We have been working through 15 crystals that contain tungsten to find one with a volume per atom of 13.992 Å³, within 0.200 Å³, by calculating the volume per atom of each candidate in turn with MACE-MPA-0 in MACE 0.3.16.

For each candidate we already had the mean atomic mass, as shown in the following table.

```
candidate          mean atomic mass (u)
ZrTiW12 (Cmmm)                      168
GaIn2W2C (Amm2)                     113
WGe2 (I4/mmm)                       110
CrW (Cmmm)                          118
BaSrZnWO6 (F-43m)                    57
TaW6 (C2/m)                         183
W3Si4Ge2 (Fmm2)                      90
Co3WSi3Ge (R3)                       65
WGe2PbO8 (Cmm2)                      55
W5Mo (Cmmm)                         169
Fe3W (Fm-3m)                         88
W3Si5Ge (C2)                         85
WSi2 (P6_222)                        80
Ga2WB2 (Imm2)                        69
HfWSi4 (P2/c)                        79
```

The selection was guided by the trend seen earlier for crystals that contain tungsten, in which a higher mean atomic mass mostly comes with a larger volume per atom.

For Ga2WB2, the first candidate, the volume per atom turned out to be 12.542 Å³.

Since the value lay below the target, the next candidate was GaIn2W2C, which has a higher mean atomic mass of 113 u, and its calculation returned 17.921 Å³.

The last two results, joined by a straight line, suggest a mean atomic mass of about 81 u. The nearest remaining candidate is WSi2 (80 u), for which we found 13.401 Å³.

From a linear estimate based on the last two results we expected the target near a mean atomic mass of 84 u, so we took W3Si5Ge, the closest remaining candidate at 85 u, and obtained 13.657 Å³.

With the value below the target, we moved to W3Si4Ge2, whose mean atomic mass of 90 u is higher, and found 14.065 Å³.

The target of 13.992 Å³ is therefore met by W3Si4Ge2, with a value of 14.065 Å³, and five runs were needed to find it.